Here I determine, with MACE-MPA-0+D3(BJ) calculations in MACE, the share of Hf replaced by Zr at which BaSrHf2O6 (Cmcm) has a bulk modulus of 154.63 GPa within 1.00 GPa. I can give results for 0, 25, 75 and 100 % only, since these are the settings at which runs are possible.

At 0 %, the first result is 160.79 GPa. At the extreme setting used first, the computed value is too high. The remaining settings lie on a single side, and 75 % is taken next. It gives 152.54 GPa.

The results at 0 % and 75 % bracket the target. At 25 %, between the two, I get 157.81 GPa. None of the available settings gives a result within the tolerance. The target of 154.63 GPa sits between the values for 25 % and 75 %, which are neighbours. Of the two, 75 % is closer, at 152.54 GPa. Drawing a straight line between them, I estimate the target at about 55 %.